The aim of this part of the work was to locate the shear strain ε_xy for which the energy above the undeformed crystal of PbSe (rock salt) equals 0.8 meV/atom within a tolerance of 0.1 meV/atom. The calculations were carried out with LDA in the unnamed plane-wave code. Since runs are possible only at +0.29, +0.57, +0.86, +1.14, +1.43, +1.71 and +2 %, the answer is restricted to these values.

We began at +0.57 %, where the calculation yields 0.2 meV/atom. It is known that the energy rises as the crystal is deformed further. As the current result was too low, this pointed to +1.43 % as the next setting, and the run there gave 1.2 meV/atom.

As the target is bracketed by +0.57 % and +1.43 %, we next calculated at +1.14 %, which lies between them, and found 0.8 meV/atom. The result is thus within the tolerance, and the search concluded after three runs in total.

A complete record of the runs discussed above is given in the table that follows, in the order of their execution.

```
strain (%)  energy above the undeformed crystal (meV/atom)
0.57                                                   0.2
1.43                                                   1.2
1.14                                                   0.8
```